Using the unnamed code with PBEsol, the workflow calculates the Debye temperature of 13 crystals that contain magnesium one by one until it finds a value of 158 K, within 10 K.

The mean atomic mass of every candidate is already known and is listed in the table below.

| candidate | structure | mean atomic mass (u) |
|---|---|---|
| MgZn5Te6 | P-31m | 93.1 |
| MgTiZnSnO6 | R3 | 35.2 |
| MgNi2Te3 | P6_322 | 87.4 |
| Na4Mg4Sb3P | Cm | 48.8 |
| Ba2MgAs2 | Cmc2_1 | 89.8 |
| La3MgO | Pm-3m | 91.4 |
| Lu3MgO | Pm-3m | 113.0 |
| MgHfN2 | P3m1 | 57.7 |
| MgSnPbBr6 | P312 | 92.2 |
| Mg2AlCuSe4 | I-42m | 56.9 |
| Mg2TiSnO6 | R3 | 31.1 |
| Mg2ZnCdTe4 | Pm | 92.1 |
| MgBe3SeS3 | R3m | 28.3 |

Since, among crystals that contain magnesium, the Debye temperature has mostly been lower where the mean atomic mass is higher, the workflow takes this into account when choosing the next candidate. The search starts with Ba2MgAs2, and the calculation gives 228 K. This is too high, so the next candidate should have a higher mean atomic mass. The choice is MgZn5Te6, whose mean atomic mass is 93.1 u, and it gives 149 K. This crystal satisfies the target within the tolerance, which ends the search after two runs.